### TiNi2RuSi8 (P2/m): lattice parameter a against pressure

Runs in VASP 6.6.1 with PBEsol are used to find the pressure at which the lattice parameter a of TiNi2RuSi8 (P2/m) comes to 6.1292 Å, to within 0.0050 Å. The choice is restricted to 0, 2, 4 and 6 GPa.

The search begins at 0 GPa, which gives 6.2314 Å.
So far the result is too high. It is known that pressure usually shortens the lattice parameters. The search therefore moves to 4 GPa, which gives 6.1619 Å.
Drawing a straight line through the last two results puts the target near 5.9 GPa. At 6 GPa, the nearest available, the value is 6.1294 Å.
That is within the tolerance, so the search ends here.